# Finding the share of Sn replaced by Al that gives TiWSn4 (Fdd2) a chosen lattice parameter a

For TiWSn4 (Fdd2), we searched for the share of Sn replaced by Al at which the lattice parameter a equals 5.522 Å to within 0.002 Å, using PBEsol as implemented in VASP. Runs could be performed only at 0, 25, 50 and 75 %.

A first run at 0 % gives 5.543 Å. Because the first run was made at an extreme setting and its value came out too high, the search can move in one direction only. With 25 %, the result is 5.521 Å. This value is close enough to the target of 5.522 Å, and no further runs are needed. If one interpolates between the runs, 5.522 Å is reached exactly at roughly 23.9 %.